Looking through crystals that contain mercury for a crystal of the right minimum direct gap

The task is to pick, from 11 crystals that contain mercury, a crystal whose minimum direct gap is 0.17 eV, within 0.03 eV. The minimum direct gap is computed with revPBE in FLEUR MaX-R8.1, one candidate after another. For the structures themselves, a relaxation with PBE was done first, and these calculations start from it.

The table below lists the mean atomic mass of each candidate, which is known in advance.

| candidate | mean atomic mass (u) |
|---|---|
| ZnHgSeS (P3m1) | 94.3 |
| Zn2CdHgS4 (P3m1) | 71.5 |
| Mg3HgO4 (Cmmm) | 42.2 |
| CdHgS2 (P3m1) | 94.3 |
| Ca2CdHgS4 (P3m1) | 65.2 |
| Hg2SnF6 (P-31m) | 70.4 |
| Cd2HgSeS2 (P3m1) | 94.8 |
| CdHg2Te3 (C2) | 149.4 |
| Zn3HgSe2S2 (P3m1) | 77.3 |
| Cd2HgTe3 (Imm2) | 134.7 |
| MgHgSe2 (P6_3mc) | 95.7 |

Among crystals that contain mercury, the earlier results show a trend: a higher mean atomic mass mostly comes with a smaller minimum direct gap. This tells us where to look.

For the first calculation I took Cd2HgSeS2. The result is 0.26 eV. Since the result is too high, I moved to a crystal with a higher mean atomic mass, namely MgHgSe2 (95.7 u), which gives 0.34 eV. MgHgSe2 does not follow the rule of thumb: its result is further from the target. So other factors besides the mean atomic mass play a role. Since the result is too high, I moved to a crystal with a higher mean atomic mass, namely Cd2HgTe3 (134.7 u), which gives 0.16 eV. With this result the crystal counts as a match for 0.17 eV, and no further candidates need to be checked.